Finding the biaxial strain in the (0001) plane that gives TaNbC2 (R-3m) a desired Fermi velocity

The question here is at which biaxial strain in the (0001) plane the Fermi velocity of TaNbC2 (R-3m) reaches 7.459 ×10⁵ m/s, within 0.020 ×10⁵ m/s. Calculations with LDA in VASP 6.6.1 are used to answer it. Calculations are available only at the following settings: 0, +0.75, +1.5 and +2.25 %.

The search opens with a run at +0.75 %, which gives 7.524 ×10⁵ m/s. Being above the target, this result calls for a second run to find the trend. At +2.25 % we obtain 7.354 ×10⁵ m/s. From a linear estimate based on the last two runs, the target should be reached near +1.32 %. The closest setting we can use is +1.5 %, and it yields 7.420 ×10⁵ m/s. Between +0.75 % and +1.5 % the result passes through 7.459 ×10⁵ m/s, but no available setting lies close enough to it. The best we can offer is +1.5 %, which gives 7.420 ×10⁵ m/s. If the results change linearly between the two settings, the target would be met at about +1.22 %.

The table below lists every run described above, in the order in which it was carried out.

| strain (%) | mean Fermi velocity (×10⁵ m/s) |
|---|---|
| 0.75 | 7.524 |
| 2.25 | 7.354 |
| 1.5 | 7.420 |